## Exercise: choosing from crystals that contain cobalt by maximum atomic spin moment

Using PBE+rVV10L in VASP 6.6.1, we calculated the maximum atomic spin moment of one candidate at a time, looking among 8 crystals that contain cobalt for a value of 2.796 μB within 0.050 μB. Before the search, we gathered the density of states near the Fermi level of each candidate from earlier calculations:

| candidate | structure | DOS within 0.2 eV of the Fermi level (states/eV per atom) |
|---|---|---|
| Co6NiPt | P4/mmm | 1.1 |
| CoRu3 | Imm2 | 1.1 |
| FeCo | CsCl type | 0.7 |
| Mn2FeCo | P4/mmm | 1.0 |
| CoNiCuRu | F-43m | 1.1 |
| HfCoNiRu | F-43m | 0.7 |
| TiCoNiRu | F-43m | 0.8 |
| TaCoNiRu | F-43m | 1.1 |

Earlier data on crystals that contain cobalt showed a higher density of states near the Fermi level mostly paired with a smaller maximum atomic spin moment. The next candidate was chosen with this in mind. The search started with CoNiCuRu. Its maximum atomic spin moment was 1.966 μB. The value lay below the target, so the search moved to a lower density of states near the Fermi level. For TiCoNiRu, with 0.8 states/eV per atom, the calculation gave 1.808 μB. The result for TiCoNiRu moved away from the target, against the rule of thumb, so density of states near the Fermi level was not all that counted. The search went on. Since the value was below the target, the search moved to a lower density of states near the Fermi level with FeCo, at 0.7 states/eV per atom, which gave 2.778 μB. This crystal met the target within the tolerance, and the search ended after three runs.